Among 13 crystals of space group R-3m, one with a bulk modulus of 133.03 GPa, within 8.00 GPa, is to be found. Candidates are calculated one by one with SevenNet-0 in SevenNet.

The table below lists the mean nearest-neighbour distance for each candidate, taken from earlier calculations.

```
candidate    mean nearest-neighbour distance (Å)
Sn2SeS                                    2.9561
Nb2Co3Mo                                  2.5884
Ge2SeS                                    2.7693
LuAgF4                                    2.2510
BaPbI2F2                                  3.0037
Cs4TiGeCl12                               2.6620
ZrPbN2                                    2.3893
TlAgO2                                    2.1566
TaCo2Ni                                   2.4859
ErVC2                                     2.2114
CrMoN2                                    2.0751
Pb2SeS                                    3.0387
ZnCdO2                                    2.2443
```

For crystals of space group R-3m, earlier results suggest that the bulk modulus tends to be lower when the mean nearest-neighbour distance is larger. We let this guide the search. A calculation for Cs4TiGeCl12 comes first and yields 9.15 GPa. Too low. We therefore choose TlAgO2, whose mean nearest-neighbour distance is smaller (2.1566 Å), and find 82.32 GPa. The result is below the target. The next candidate should have a smaller mean nearest-neighbour distance, so we take CrMoN2 (2.0751 Å) and obtain 199.90 GPa. At this point the search stops without a match. From the results so far and the rule that guided the search, the crystal we want should have a mean nearest-neighbour distance between 2.0751 Å and 2.1566 Å, yet none of the untried candidates falls in that range. The closest result came from TlAgO2, with 82.32 GPa.